Sr (fcc), density of states near the Fermi level. Want 1.21 states/eV per atom, within 0.01 states/eV per atom. Will scan share of Sr replaced by Ca. PBEsol calculations in ABINIT 10.8.3. Structures were relaxed beforehand with a different method, PBE. Settings are limited to 37.5, 62.5, 75 and 100 %. Other values cannot be run.

Initial setting 100 %. Got 1.18 states/eV per atom.

The value from the first run was too low. That run was already at an end of the available settings. So the search moves to the one side left. Next is 62.5 %, with 1.24 states/eV per atom.

From a straight line through the last two results: about 81 %. Nearest setting, 75 %, gives 1.21 states/eV per atom.

Close enough to 1.21 states/eV per atom. Search done after three runs.